This search goes through 13 crystals that contain copper to find one with a minimum direct gap of 2.4 eV, within 0.1 eV. The minimum direct gap is calculated for one candidate at a time, using HSE06 in VASP. These calculations start from structures that had already been relaxed with PBEsol.

Known mean atomic mass of the candidates:

```
candidate     structure  mean atomic mass (u)
Li2CuSb           F-43m                    50
Al2Cu2Te3S           C2                    74
AlCuCl4           P-42c                    39
Ga2Cu2Te3S           C2                    85
CuSbS2             P3m1                    62
Rb2YCuCl6         Fm-3m                    54
NaCdCuTe2         P-4m2                    91
KCu3O2             R-3m                    44
K2CuBiI6          Fm-3m                   111
Cu2SiO3          Cmc2_1                    34
CuCl        zinc blende                    49
LiIn2CuTe4          I-4                   101
NaLi2CuO2          I4mm                    22
```

In earlier results for crystals that contain copper, the crystals with a smaller minimum direct gap were mostly the ones with a higher mean atomic mass, so we use the mean atomic mass to guide the search.

Our first calculation is for Cu2SiO3. The result is 3.2 eV. The result is above the target, so we move to a higher mean atomic mass and try Li2CuSb, at 50 u. It gives 2.0 eV. A linear estimate based on the last two results lands at a mean atomic mass of about 45 u. The nearest remaining candidate, KCu3O2 (44 u), gives 3.0 eV. From the last two results, a straight line suggests a mean atomic mass of about 48 u. Among the remaining crystals, CuCl with 49 u is closest. It gives 2.4 eV. This is close enough to the target of 2.4 eV, so the search ends with this crystal after four runs.